At which thickness of a hydrogen-capped film with (11-20) faces does the electron affinity of Si3Sn (R3m) reach 3.28 eV, within 0.01 eV? Calculations with r2SCAN in the unnamed code answer this. The data set covers 6.1, 8.1, 10.2 and 12.2 Å and no other settings.

The search begins at 10.2 Å, with a result of 3.51 eV. The result is above the target. A second run at 8.1 Å shows the direction. It gives 3.43 eV. The direction is right, but the step was too small. A run at 6.1 Å gives 3.28 eV. This matches the target of 3.28 eV within the tolerance. The search stops after three runs.